In this section, 10 crystals that contain sodium were searched for one with a volume per atom of 25.45 Å³ to within 0.50 Å³. The runs were made one after another with vdW-DF-cx in SIESTA 5.4.2.

The table below lists the mean atomic mass of the candidates, which was known before the search began.

| candidate | structure | mean atomic mass (u) |
|---|---|---|
| Na4BrF3 | Pm-3m | 28.6 |
| Na4Br3F | Pm-3m | 43.8 |
| Na5InSe2S2 | P2_1 | 45.2 |
| NaC12 | P6/mmm | 12.9 |
| NaGa2TlTe4 | I422 | 109.7 |
| NaBiS2 | I4_1/amd | 74.0 |
| Na2ReMoO6 | R-3 | 42.4 |
| Na5In3O4 | C2/m | 43.6 |
| NaCl | rock salt | 29.2 |
| NaLaZr2O6 | Amm2 | 44.0 |

The selection was guided by earlier results for crystals that contain sodium, in which the volume per atom was mostly larger where the mean atomic mass was higher.

1. The search began with Na4BrF3, which gave 17.77 Å³.
2. The result fell short of the target, and a candidate with a higher mean atomic mass was chosen, Na5InSe2S2 at 45.2 u. This gave 25.19 Å³.

With this, the crystal in question had been found, and the search concluded.